### Selection of a crystal from crystals that contain silver by its shear modulus

This search covers 13 crystals that contain silver. It looks for a shear modulus of 72.1 GPa, within 2.0 GPa. Each run is a PET-OMat-S calculation in UPET for a single candidate. Known values of the formation energy from earlier calculations are listed for all candidates.

\begin{tabular}{lrr}
\hline
candidate & structure & formation energy (eV/atom) \\
\hline
Ag4AuBi & C2 & 0.037 \\
CoAgSn2 & Pmn2\_1 & 0.095 \\
TiTaAg2 & P4/mmm & 0.221 \\
NiAgRu2 & P4/mmm & 0.517 \\
LiMgAgTe2 & C2/m & -0.382 \\
GdCoAgB2 & I-4m2 & -0.028 \\
Sr2AgPtAs2 & P-6m2 & -0.884 \\
Cu3AgPt & Cm & -0.019 \\
Al2Cu5Ag & R-3m & -0.119 \\
AgAuPdSn & Pm & -0.225 \\
LiNd2AgBi4 & P-4m2 & -0.594 \\
Ag4PtIr3 & P-6m2 & 0.272 \\
Ag2HgSiTeSe3 & Cm & -0.217 \\
\hline
\end{tabular}

Earlier results for crystals that contain silver show a trend. Those with a higher formation energy mostly have a higher shear modulus. This guides the choice of candidates.

Run 1: Al2Cu5Ag. Result: 30.8 GPa. The result falls short. The search moves to a higher formation energy. The candidate is NiAgRu2, at 0.517 eV/atom. The result is 71.0 GPa. This is the crystal looked for. The search concludes.